Control of density of states near the Fermi level in Ta2VCN2 (Amm2) by thickness of a film with (010) faces

Problem: determine the thickness of a film with (010) faces that gives Ta2VCN2 (Amm2) a density of states near the Fermi level of 0.494 states/eV per atom ± 0.020 states/eV per atom. Method: PBE, as run in VASP. Only the settings 4.5, 9, 13.6 and 18.1 Å can be computed.

A first calculation at 4.5 Å gives 0.831 states/eV per atom.

An extreme setting was used first, and the value it produced is above the target. Because no setting lies further out, the search proceeds inward to 13.6 Å, which gives 0.589 states/eV per atom.

The last step went in the right direction but not far enough. The next run is at 18.1 Å, further on, and gives 0.506 states/eV per atom.

Since this value is within the tolerance, no further run is needed. In total, the search took three runs.